The question is which of 12 films that contain carbon has a work function of 3.475 eV, within 0.030 eV. I answer it by calculating the candidates one after another with PBEsol in VASP. The table below gives the mean nearest-neighbour distance of each candidate, as known from earlier calculations.

```
candidate          crystal structure                     film  mean nearest-neighbour distance (Å)
Ti3CN2(010)                     Cmmm                   19.1 Å                               2.0812
Ta2C(10-10)                CdI2 type                   10.7 Å                               2.1453
Zr3Hf3SiC2N3(010)                 Cm                    5.0 Å                               2.1452
TaNbCN(010)                     Pmm2                   11.0 Å                               2.1414
Ti2Mo2CN3(100)                  Imm2                    5.7 Å                               2.0150
Ti2Mo2CN(100)                  I-4m2                    8.4 Å                               2.0114
Zr5C2N3(100)                    C2/m                    7.3 Å                               2.1728
Si3SnC4(11-20)                  P3m1                    4.8 Å                               1.8531
V2SiC(11-20)                    R-3m                    4.3 Å                               2.0581
Ti4CN(100)                     I-4m2                    8.3 Å                               2.0347
Hf4CN3(010)                     C2/m                    6.4 Å                               2.1359
Ta3Nb2C5(001)                      –  11 Å, Nb at the surface                               2.1739
```

Earlier results for films that contain carbon show that those with a larger mean nearest-neighbour distance mostly have a smaller work function, and I used this to guide my choice.

First I calculated Ti2Mo2CN3(100), and the work function is 3.780 eV. Since the result is too high, I moved to Ti3CN2(010), whose mean nearest-neighbour distance is larger at 2.0812 Å. The result is 3.459 eV. This crystal is the one that matches the target of 3.475 eV, so the search is complete.